Search for a given density among crystals that contain selenium

Among 9 crystals that contain selenium, one with a density of 4.2 g/cm³, within 0.1 g/cm³, was sought. Candidates were calculated one after another with PET-OMAD-S, using UPET.

Each candidate's mean atomic mass had been known before the search and is given here.

```
candidate    structure  mean atomic mass (u)
InMo3Se3        P6_3/m                 91.37
MgCd2Se3          Immm                 81.01
Zn2BeSeS2         P3m1                 47.14
NbSbSe4           Cmmm                 88.43
Ge4TeSeS2           Cm                 70.15
ZnHgSiSe2S2         C2                 73.73
SnPb6Te6Se         R3m                157.61
Hg5TeSe4          Imm2                144.64
AlGeAsSe        P4/mmm                 63.38
```

In earlier results for crystals that contain selenium, those with a higher mean atomic mass tended to have a higher density. Candidates were chosen with this in mind. The search began with InMo3Se3, which gave 7.1 g/cm³. A candidate with a lower mean atomic mass was needed because the result was too high. AlGeAsSe, with 63.38 u, gave 5.4 g/cm³. Since the value exceeded the target, the next candidate was Zn2BeSeS2, with a lower mean atomic mass of 47.14 u. Its result was 4.2 g/cm³. The crystal therefore met the requirement, and the search stopped here.